# Selection of crystals that contain nitrogen by band gap

Among 11 crystals that contain nitrogen, one is sought whose band gap lies within 0.100 eV of 1.728 eV. Candidates are calculated one after the other, using PBE in Quantum ESPRESSO. Earlier calculations give the mean nearest-neighbour distance of each candidate. They are listed below.

```
candidate  structure  mean nearest-neighbour distance (Å)
AlGaN2O8          C2                                1.456
ZrHfNb2N4       Pmm2                                2.229
ZrNbN2          R-3m                                2.246
MgSiN2         I-42d                                1.850
Ti4SN4O           Cm                                1.921
ZrAlN2         P-3m1                                2.154
TaMo7N8         P3m1                                2.165
NaSiGeN3          Cm                                1.866
AlInN2O8          C2                                1.474
TiSiN2          R-3m                                1.990
HfGe2N4          R3m                                1.993
```

Among crystals that contain nitrogen, those with a larger mean nearest-neighbour distance mostly have a smaller band gap. The search uses this as a guide. The search starts with TiSiN2. The result is 0.000 eV. Below the target. The search turns to MgSiN2, whose mean nearest-neighbour distance is 1.850 Å, a smaller value. Its result is 3.480 eV. Linear estimate from the last two results: mean nearest-neighbour distance of about 1.920 Å. Nearest remaining candidate: Ti4SN4O, at 1.921 Å. Result: 1.780 eV. This crystal is the one sought. The search ends.